# Adjusting pressure to obtain a given lattice parameter a for Rb (bcc)

Aim: the pressure that brings the lattice parameter a of Rb (bcc) to 5.131 Å, within 0.060 Å. Method: AM05 in VASP. The set of settings I can compute is fixed to 0, 1.5, 3, 4.5 and 6 GPa, and no other setting can be checked.

I begin with a run at 0 GPa and obtain 5.665 Å. So far the value is too high. It is known that pressure usually shortens the lattice parameters. I therefore choose 3 GPa as the next setting and obtain 4.842 Å. From a straight line through the last two results, I expect the target near 1.9 GPa. At 1.5 GPa, the nearest setting I can use, the result is 5.105 Å. That meets the target of 5.131 Å within the tolerance, and the search ends after three runs.